# Tuning the longitudinal speed of sound of AlAs (zinc blende) by pressure

At what pressure does the longitudinal speed of sound of AlAs (zinc blende) reach 5.685 km/s, within 0.007 km/s? Calculations with PET-OMAD-S in UPET were used to find out. Calculations are available only at the following settings: 0, 0.5, 1, 1.5 and 2 GPa.

At 0 GPa, the starting point, the result is 5.607 km/s. The first run sat at one end of the available settings and its value came out too low. That leaves only the settings on one side, so the next run uses 0.5 GPa, which gives 5.635 km/s. From the last two runs, a linear estimate places the target at about 1.39 GPa. At 1.5 GPa, the closest available setting, the result is 5.699 km/s. The results at 0.5 GPa and 1.5 GPa fall on either side of the target. A run at 1 GPa, in between, gives 5.666 km/s. The search ends without a match. Settings 1 GPa and 1.5 GPa sit next to each other and bracket the target of 5.685 km/s, yet both miss it by more than the tolerance. Of the two, 1.5 GPa comes closest at 5.699 km/s, and linear interpolation puts the target at roughly 1.29 GPa.

The following table gathers the runs described above, listed in the sequence in which they were made.

| pressure (GPa) | longitudinal speed of sound (km/s) |
|---|---|
| 0 | 5.607 |
| 0.5 | 5.635 |
| 1.5 | 5.699 |
| 1 | 5.666 |